Using VASP 6.6.1 with r2SCAN, we searched for the biaxial strain in the (0001) plane that brought the mean nearest-neighbour distance of GeSiC2 (P3m1) to 1.9321 Å, within a tolerance of 0.0010 Å. Only the settings -1, 0, +1 and +2 % were available for the calculations.

At 0 %, the initial run resulted in 1.9156 Å. The value obtained so far was too low. Since stretching a crystal usually moves its atoms apart, the search moved to +1 %, which gave 1.9236 Å. A straight line through the last two runs reached the target at about +2.1 %. The nearest available setting, +2 %, gave 1.9316 Å. This met the target of 1.9321 Å within the tolerance, completing the search after three runs.